Find the strain along [100] under uniaxial stress for which the uniaxial stress of Ga2Tl2Te3Se (Fmm2) equals 0.900 GPa, within 0.100 GPa. The calculations use PBEsol and run in VASP 6.6.1. A calculation is possible at -1.5, -0.75, +0.75 and +1.5 %, but at no other setting.

First, a run at +0.75 %. This gives 0.460 GPa. The value so far is too low. We know that more stretching needs more tensile stress. So the next setting is +1.5 %, on the side this points to. It gives 0.928 GPa. At +1.5 % we get 0.928 GPa. This is close enough to 0.900 GPa. In total we made two runs. For exactly 0.900 GPa, interpolation between the runs gives about +1.455 %.